The question is which thickness of a film with (100) faces brings the electron affinity of SiGeN2O (P2_1) to 4.225 eV, within 0.020 eV. Calculations with PBE+D3(BJ) in VASP 6.6.1 answer it. The geometries are PBEsol-relaxed. The set of possible settings is limited to 4.8, 9.6, 14.4 and 19.2 Å.

Run one is at 9.6 Å. It gives 3.945 eV.

This undershoots the target. A second setting, 4.8 Å, tests the direction. The result is 4.219 eV. The result lies within the tolerance. No further runs are needed.